At which pressure does the mean nearest-neighbour distance of TaSe2 (P6_3/mmc) reach 2.577 Å, within 0.001 Å? We answer this with PBE+D3(BJ) calculations in VASP. Runs can be performed at 0, 1, 2 and 4 GPa, but not at any intermediate setting.

We start at 0 GPa, which gives 2.596 Å. So far the value is too high. We know that pressure usually brings the atoms closer together, so the search continues with 1 GPa and obtains 2.591 Å. Fitting a straight line to the last two runs gives about 3.8 GPa. Running at 4 GPa, the nearest setting, yields 2.577 Å. This is within the tolerance, so the search ends here after three runs.

All the runs described above appear in the following table, in the order in which they were made.

```
pressure (GPa)  mean nearest-neighbour distance (Å)
0                                             2.596
1                                             2.591
4                                             2.577
```